The biaxial strain in the (010) plane at which the volume per atom of ZnCdO2 (Pmc2_1) reaches 14.64 Å³, within 0.01 Å³, is determined from PET-OMat-S calculations performed with UPET. Only the settings 0, +0.75, +1.5 and +2.25 % were accessible to the calculations.

The first run, at 0 %, gives 14.56 Å³.

Because stretching a crystal usually gives it more volume and the current value was too low, +0.75 % was chosen for the next run, giving 14.64 Å³.

With this value, the target of 14.64 Å³ is reached within the tolerance after two runs, and the search was stopped.